PET-OMAD-S calculations in UPET 0.3.1 are used to find the share of Se replaced by Te at which PbSe (rock salt) has a lattice parameter a of 6.369 Å, to within 0.020 Å. Calculations can be done at 0, 25, 50, 75 and 100 % only.

Starting at 50 %, the result is 6.291 Å.

The value is below the target, and the direction is not yet known. Second run at 25 % gives 6.204 Å.

A straight line through the last two runs reaches the target at about 72 %. Nearest available setting: 75 %, giving 6.371 Å.

That lies close enough to the target of 6.369 Å, and the search stops here after three runs.

The table gives every run in the order it was carried out.

```json
[
  {"share replaced (%)": 50, "a (Å)": 6.291},
  {"share replaced (%)": 25, "a (Å)": 6.204},
  {"share replaced (%)": 75, "a (Å)": 6.371}
]
```